To find which of 12 crystals that contain hafnium has a formation energy of -2.46 eV/atom within 0.09 eV/atom, we run PBEsol calculations in Quantum ESPRESSO, one candidate at a time.

For guidance, the table below gives the known mean atomic mass of every candidate.

```
candidate            mean atomic mass (u)
HfCoNiSi2 (Cmme)                     70.5
Zr3Hf3CN5 (P31m)                     74.3
Sr2HfSnO6 (P4/mcc)                   56.8
ZrHfSiN3 (I4mm)                      56.6
HfAl3 (Cu3Au type)                   64.9
BaHfFe2O6 (R3)                       52.4
HfMo5N6 (C2/m)                       61.9
Ba2HfPbO6 (P4/mmm)                   75.6
CaHfPd10 (P6/mmm)                   106.9
Hf3Si2Ge2SnO16 (P1)                  46.3
HfFe2 (cubic Laves)                  96.7
Zr6HfTiN8 (P2/m)                     55.4
```

For crystals that contain hafnium, a higher mean atomic mass has mostly gone along with a higher formation energy in earlier results. That trend guides which candidate to try.

Our first calculation, for HfMo5N6, yields -0.80 eV/atom. That is too high, so we turn to a crystal with a lower mean atomic mass: Hf3Si2Ge2SnO16, whose mean atomic mass is 46.3 u. It gives -2.52 eV/atom. This crystal fits the target of -2.46 eV/atom, which ends the search.